At what biaxial strain in the (001) plane does the volume per atom of Ga2InSb3 (Imm2) reach 30.2 Å³, within 0.1 Å³? We answer this with PBEsol calculations in VASP. We can carry out calculations at -2, -1, 0, +1 and +2 %, and at no other settings.

At 0 % the result is 30.5 Å³. At this stage the value is too high. Given that stretching a crystal usually gives it more volume, the next setting is -1 %, at 30.2 Å³. So -1 % is the answer, with 30.2 Å³, found in two runs.